Among 11 crystals of space group P3m1, one is sought whose shear modulus equals 44 GPa within 3 GPa. The candidates are calculated one after the other with LDA in VASP. For each candidate, the volume per atom has already been calculated. The values are as follows.

| candidate | volume per atom (Å³) |
|---|---|
| Zn2CdTe3 | 29.027 |
| Zn2CdSe3 | 23.484 |
| Zn2CdS3 | 20.355 |
| SiGe | 20.930 |
| YScGaN3 | 11.325 |
| Zn2CdO3 | 12.704 |
| Zn3Te2Se | 25.278 |
| YAgSe2 | 24.475 |
| Y2Al3GaN6 | 10.252 |
| MgZn2Se3 | 22.894 |
| Mg3TeS2 | 25.091 |

Among crystals of space group P3m1, the shear modulus has in earlier results mostly fallen as the volume per atom rises, and the search is guided accordingly. The first candidate is YAgSe2, whose shear modulus comes out as 17 GPa. Since the value is too low, a candidate with a smaller volume per atom is chosen, namely SiGe (20.930 Å³). The calculation gives 57 GPa. A straight line through the last two results puts the target at a volume per atom of about 22.082 Å³. Of the crystals left, MgZn2Se3 comes nearest, with 22.894 Å³. It gives 24 GPa. The search therefore ends without a match. On the evidence of the results so far and the rule that guided the search, the wanted crystal should have a volume per atom between 20.930 Å³ and 22.894 Å³, yet none of the untried candidates falls within that interval. The closest value obtained was that of SiGe, at 57 GPa.